I looked for an electron affinity of 3.1 eV, within 0.1 eV, among 11 films that contain chlorine. Each candidate was calculated in turn, using HSE06@PBE in GPAW 26.7.0. I didn't relax the structures with the method used here. They had been relaxed with r2SCAN beforehand. From earlier calculations, the candidates have the following band gaps.

```
candidate,crystal structure,film,band gap (eV)
Cs2SnCl6(111),Fm-3m,6.2 Å,4.4
Rb2ICl(110),P4/mmm,14.6 Å,4.4
AgCl(001),rock salt,13.6 Å,2.4
Li2HCl(11-20),R-3m,15.0 Å,4.7
CsClO3(11-20),R3m,12.7 Å,6.6
ZrBN2Cl(100),I-4m2,5.9 Å,3.4
CdHClO(11-20),P6_3mc,9.1 Å,4.4
Rb2TeCl6(111),Fm-3m,6.1 Å,3.5
LaCl3(0001),P6_3/m,8.7 Å,6.5
Mg2PCl(11-20),P-6m2,11.2 Å,2.4
YClO(100),P4/nmm,3.9 Å,6.6
```

The choice follows a trend seen for films that contain chlorine: where the band gap is larger, the electron affinity is mostly smaller.

The first candidate was LaCl3(0001). Its electron affinity came out at 1.5 eV.

That falls short. A crystal with a smaller band gap should help, so I ran Rb2ICl(110), whose band gap is 4.4 eV. It gave 1.4 eV.

With Rb2ICl(110) the result moved the wrong way. So band gap isn't the only factor. I continued from there. Since the result is too low, I moved to a crystal with a smaller band gap, namely Mg2PCl(11-20) (2.4 eV), which gives 3.1 eV.

That matches 3.1 eV within the tolerance. This is the one. It took three runs.